**Matching a wanted bulk modulus among crystals of space group P31m**

Our task is to find, among 14 crystals of space group P31m, a crystal whose bulk modulus is 113 GPa, within 5 GPa. Each candidate is calculated in turn with PBEsol, using the unnamed plane-wave code. We start from values of mean nearest-neighbour distance that were already calculated for every candidate:

```
candidate      mean nearest-neighbour distance (Å)
Si2SnC                                        2.01
Al6Sb3AsP2                                    2.46
SiGe6Sn5                                      2.54
Sc3Al3In5BN12                                 1.92
Hg6Te3SeS2                                    2.63
Ga6PN5                                        1.98
NbV5C3                                        2.01
Si3Ge6SnPb2                                   2.51
In6As5N                                       2.43
Mg3Zn2CdSe3S3                                 2.41
GaIn5P6                                       2.46
Ga6AsN5                                       1.99
LiAl3Ag2Te6                                   2.73
Cd6Te3Se2S                                    2.63
```

For crystals of space group P31m, earlier results suggest that mean nearest-neighbour distance and bulk modulus mostly move in opposite directions. A candidate with a larger mean nearest-neighbour distance is therefore likely to have a lower bulk modulus, and we choose accordingly.

Starting with LiAl3Ag2Te6, we obtain 50 GPa.

The result is below the target. We therefore try Mg3Zn2CdSe3S3, with a smaller mean nearest-neighbour distance of 2.41 Å, and obtain 58 GPa.

Since we are below the target, we choose a crystal with a smaller mean nearest-neighbour distance. Si2SnC, at 2.01 Å, gives 111 GPa.

This is the crystal we were looking for, and the search ends here after three runs.